Here the task is to tune the biaxial strain in the (001) plane until the density of SrRuO3 (I4/mcm) is 6.256 g/cm³, within 0.010 g/cm³. The runs are done with PET-OMat-S in UPET. You can only run the calculation at the following settings: 0, +0.75, +1.5 and +2.25 %.

The calculation at 0 % comes out at 6.331 g/cm³.

The current value is too high. We know that stretching a crystal usually lowers its density. That points to +1.5 % as the next setting, and it gives 6.225 g/cm³.

The linear estimate from the last two runs is about +1.06 %. Of the available settings, +0.75 % is nearest. It gives 6.277 g/cm³.

Between +0.75 % and +1.5 % there is no other setting to try, and the target of 6.256 g/cm³ falls between their results. Neither result is within the tolerance. We report +0.75 % as the closest, with 6.277 g/cm³, and note that a straight line between the two results crosses 6.256 g/cm³ at about +1.05 %.